# Biaxial strain in the (100) plane required for a target volume per atom in MgCo2O4 (Pmmn)

The aim was a volume per atom of 9.29 Å³ for MgCo2O4 (Pmmn), with a tolerance of 0.03 Å³, reached by varying the biaxial strain in the (100) plane. All runs were done in the unnamed plane-wave code at the PBE level. Runs were available for -3.6, -2.4, -1.2 and 0 %, and only for these.

At 0 %, the starting point, the result was 9.78 Å³. −2.4 % was run next and gave 9.44 Å³. It lay on the side indicated by physics, since stretching a crystal usually gives it more volume and the value so far had been too high. A linear estimate from the last two runs put the target at about −3.5 %. The run was made at −3.6 %, the closest setting available, and gave 9.28 Å³. Since this met the target within the tolerance, the search was complete after three runs.